At which pressure does the lattice parameter b of CsInSO (Pmm2) reach 3.9616 Å, within 0.0090 Å? This is answered by calculations with PBE in Quantum ESPRESSO. Calculations are available only at the following settings: 0, 1.5, 3 and 4.5 GPa.

The first run, at 0 GPa, gives 4.1456 Å. The value so far is too high. Since pressure usually shortens the lattice parameters, the next setting is 3 GPa, which gives 4.0168 Å. A linear estimate gives about 4.3 GPa. The next run uses the nearest available setting, 4.5 GPa, and yields 3.9609 Å. The target is reached within the tolerance after three runs, and the search ends here.